To find the biaxial strain in the (0001) plane that brings the volume per atom of Cs4TaBiCl12 (R-3m) to 36.74 Å³ (within 0.04 Å³), I ran a series of PBE calculations with VASP. The settings available are -1, -0.5, 0, +0.5 and +1 %. No other values can be run.

I started at -1 %, which gives 36.55 Å³. The value so far is too low. Since stretching a crystal usually gives it more volume, the next setting to try is -0.5 %, and that gives 36.71 Å³. That is within the tolerance, so the search stops here.